The effective electron mass of crystals that contain arsenic and the search for a prescribed value

It is asked which of 15 crystals that contain arsenic has an effective electron mass of 1.130 mₑ, within 0.040 mₑ. The effective electron mass is calculated with LAK in VASP 6.6.1 for one candidate at a time. The table below lists the band gap of the candidates, as obtained in earlier calculations.

```
candidate           band gap (eV)
BaZnAsF (P4/nmm)             0.80
AlBAsN (P3m1)                1.02
Ga2InB2As5 (I-4m2)           0.64
B3AsO6 (C2)                  5.15
Al5Ga2In3As10 (Pm)           1.22
In4SbAsP2 (P-42m)            0.34
Na2AsPH8O10 (Pm)             4.94
Al3AsPN (Imm2)               1.06
AlIn3As4 (Pm)                0.73
Al3SbAsP (P3m1)              1.12
Al2SbAs (R3m)                1.01
Sc6AsN5 (P31m)               2.33
Ga4Sb2AsP (P-42m)            0.41
Al4GaAs5 (Cm)                1.97
AlGaInAs3 (P3m1)             0.79
```

The choice is guided by a trend seen in earlier results for crystals that contain arsenic: among them, a larger band gap mostly goes with a larger effective electron mass.

A value of 0.039 mₑ results for Ga4Sb2AsP, the first candidate. A crystal with a larger band gap is needed because the last value is too low. The choice falls on Na2AsPH8O10 (band gap 4.94 eV), which gives 0.574 mₑ. To raise the result, a crystal with a larger band gap is required, and B3AsO6, with 5.15 eV, is selected. It gives 1.147 mₑ. This crystal is therefore the one that was sought, and the search ends.